Tuning the volume per atom of LiYAgP2 (Pmmm) by strain along [010] under uniaxial stress

The aim was to find the strain along [010] under uniaxial stress at which LiYAgP2 (Pmmm) attained a volume per atom of 16.795 Å³ within 0.010 Å³. Calculations were performed with PBEsol in GPAW. Only the settings -2, -1, 0, +1 and +2 % were available for the calculations.

A first calculation was performed at 0 % and yielded 16.736 Å³.

Because stretching a crystal usually gives it more volume and the last result was too low, the search proceeded to +1 %. This run gave 16.796 Å³. This value fell within the tolerance, so the search was concluded after two runs.